## Co11Rh (Pmm2): choosing the pressure to reach a target lattice parameter a

The question here is at which pressure the lattice parameter a of Co11Rh (Pmm2) reaches 2.450 Å, within 0.003 Å. We answer it with PBEsol calculations in VASP 6.6.1. Keep in mind that calculations can be run only at 0, 5, 10, 15 and 20 GPa, so the answer has to be one of these settings.

Our starting point is 0 GPa, which gives 2.495 Å.

The result so far is too high, and pressure usually shortens the lattice parameters. On that basis the search continues with 5 GPa, which returns 2.478 Å.

From the last two runs, a linear estimate gives about 13.2 GPa. At 15 GPa, the nearest available setting, the result is 2.448 Å.

With this result inside the tolerance, the search is complete. It took three runs in total.